This section determines, by calculation with PBEsol in VASP, the biaxial strain in the (001) plane that gives HfTi2NbO8 (Cm) a mean nearest-neighbour distance of 1.906 Å to within 0.001 Å. At settings other than -0.75, 0, +0.75 and +1.5 %, no runs could be done.

The calculation at 0 % serves as a starting point and gives 1.902 Å. The current result is too low, and stretching a crystal usually moves its atoms apart. This fixes the side on which the next setting is chosen. At +1.5 % the calculation gives 1.910 Å.

A straight line fitted through the two latest points meets the target near +0.75 %. The closest setting available, +0.75 %, yields 1.908 Å. The search ends without a setting that satisfies the tolerance. The results for 0 % and +0.75 %, which are neighbours in the available range, enclose the target of 1.906 Å. The closer one belongs to +0.75 % and equals 1.908 Å. The linear estimate for the target is +0.50 %.